Among 12 crystals that contain hydrogen, we look for a longitudinal speed of sound of 3.8 km/s, within 0.1 km/s. Calculations with MACE-MPA-0 in MACE test the candidates one after another.

From earlier calculations, we already have the volume per atom for each candidate:

```
candidate     structure  volume per atom (Å³)
TiCrH              Amm2                   9.9
BaGaGeH            P3m1                  21.6
KMgHBr2            Pmmm                  23.9
InFeH2O4             Pm                   9.6
LiCdH2           P4/mmm                  12.2
MgZnH4Se2O10        P-1                  11.3
ZnAgP2HO7           P-1                  12.0
SrH2               Pnma                  15.2
YTi2CoH6           Amm2                   8.6
TiInH2O4             Pm                   9.7
TbH2           fluorite                  11.9
CsKSnH6O6            R3                  12.6
```

The choice is guided by earlier results. In crystals that contain hydrogen, a larger volume per atom mostly comes with a lower longitudinal speed of sound. Candidate one is MgZnH4Se2O10. Its calculated longitudinal speed of sound is 4.9 km/s. Above target, so the search turns to a larger volume per atom. SrH2 has 15.2 Å³ and gives 4.4 km/s. Draw a straight line through the last two results. It reaches the target near a volume per atom of 19.9 Å³. The closest remaining candidate is BaGaGeH (21.6 Å³), which gives 3.8 km/s. That is close enough to 3.8 km/s. The search ends after three runs.